Here 12 crystals of four elements are searched for a Debye temperature of 208.39 K, within 20.00 K. PET-OMAD-S runs in UPET 0.3.1 take them one after another. The volume per atom of every candidate is known from earlier calculations and listed below.

| candidate | volume per atom (Å³) |
|---|---|
| ZnPb4TeSe4 (P3m1) | 28.9 |
| TaNbRe2Si8 (P-1) | 13.6 |
| In5As2P2N (R3m) | 24.4 |
| ZrHf2AlN (Cmc2_1) | 16.6 |
| Zn3CdTe2Se2 (Cmm2) | 26.6 |
| VW2CN2 (Amm2) | 9.6 |
| Mg4Zn2Te3S3 (Cm) | 26.1 |
| GaIn3Te3Se (Immm) | 26.9 |
| NbWSiGe (Pmm2) | 15.7 |
| Al5InAsP5 (R3) | 21.6 |
| ZrHfTiN3 (I4mm) | 10.9 |
| Li2AlInSe4 (I-4) | 24.3 |

The choice rests on earlier results for crystals of four elements. There, the Debye temperature is mostly lower where the volume per atom is larger.

The first candidate is TaNbRe2Si8. Its Debye temperature comes out as 553.17 K. Above target, so GaIn3Te3Se is chosen for its larger volume per atom of 26.9 Å³. It yields 187.47 K. Linear estimate from the last two results: a volume per atom near 26.1 Å³. Of the remaining candidates, Mg4Zn2Te3S3, at 26.1 Å³, comes nearest. Result: 231.28 K. Too high. A crystal with a larger volume per atom comes next: Zn3CdTe2Se2, at 26.6 Å³. It gives 218.23 K. The search ends here, after four runs. This crystal is the one sought.